### Finding the biaxial strain in the (001) plane that gives PtS (P4_2/mmc) a desired mean nearest-neighbour distance

The question here is at which biaxial strain in the (001) plane the mean nearest-neighbour distance of PtS (P4_2/mmc) reaches 2.3426 Å, within 0.0010 Å. Calculations with optB88-vdW in SIESTA 5.4.2 are used to answer it. Calculations are available only at the following settings: -2, -1, 0, +1 and +2 %.

We begin at 0 % and obtain 2.3454 Å.

With the result too high, we can rely on a simple physical fact: stretching a crystal usually moves its atoms apart. The setting that this suggests next is −2 %, and it gives 2.3365 Å.

Following a straight line through the previous two results leads to about −0.6 %, so the next run is at −1 %. It gives 2.3406 Å.

The two neighbouring settings −1 % and 0 % bracket the target of 2.3426 Å, and neither comes within the tolerance. The nearer result belongs to −1 % and equals 2.3406 Å. Drawing a straight line between the two results suggests that the target would be reached at about −0.6 %.